A search was made among 10 carbon vacancies in crystals that contain carbon for a defect formation energy of 5.9 eV, within 0.2 eV, with each candidate calculated in turn using PBE in GPAW.

The table below gives the maximum shift of a host atom of every candidate, as known from previous calculations.

| candidate | crystal structure | defect | max. shift of a host atom (Å) |
|---|---|---|---|
| Si4Ge3C | Amm2 | C vacancy, cell of 31 atoms | 0.29 |
| Si2GeC3 | P3m1 | C vacancy (next to 1 Ge and 3 Si), cell of 23 atoms | 0.16 |
| Si6SnC | R3m | C vacancy, cell of 31 atoms | 1.66 |
| Si5SnC6 | Cm | C vacancy (site 5 of 6), cell of 23 atoms | 0.16 |
| SiC | P6_3mc | C vacancy (site 1 of 2), cell of 31 atoms | 0.06 |
| Si3Ge5C4 | Pm | C vacancy (site 4 of 4), cell of 23 atoms | 0.97 |
| NbSiC2 | R3m | C vacancy (3-fold site), cell of 27 atoms | 0.35 |
| C | diamond | C vacancy, cell of 53 atoms | 0.13 |
| Al4C3 | C2/m | C vacancy (5-fold site), +1.2% biaxial strain in the (11-20) plane, cell of 27 atoms | 0.22 |
| SiGe4C | P3m1 | C vacancy, cell of 23 atoms | 1.02 |

Among carbon vacancies in crystals that contain carbon, a larger maximum shift of a host atom had been found mostly to go with a lower defect formation energy in earlier results. The search made use of this trend. The first candidate was the C vacancy in Si6SnC, whose defect formation energy came out as −0.9 eV. As the value fell short of the target, the next candidate was the C vacancy in Al4C3, whose maximum shift of a host atom was smaller at 0.22 Å. The result was 2.5 eV. Being too low, the result led to the choice of the C vacancy in C, a crystal with a smaller maximum shift of a host atom of 0.13 Å, which yielded 6.0 eV. The value agreed with the target of 5.9 eV, so this crystal was taken as the one sought.